In this example, the question is at which strain along [0001] under uniaxial stress the density of states near the Fermi level of FeCoNi (P3m1) reaches 0.920 states/eV per atom, within 0.005 states/eV per atom. To answer it, we run calculations with r2SCAN in VASP 6.6.1. For the geometry, the structures were taken as relaxed earlier with PBEsol. Before you choose, check which settings are available. The calculations exist only for -3, -1.5, 0, +1.5 and +3 %.

As a first run, we take 0 %. This gives 0.972 states/eV per atom. Too high so far. One run is not enough to tell the direction, so the next calculation is at +3 %, giving 0.922 states/eV per atom. At +3 % the result of 0.922 states/eV per atom meets the target, and the search ends after two runs.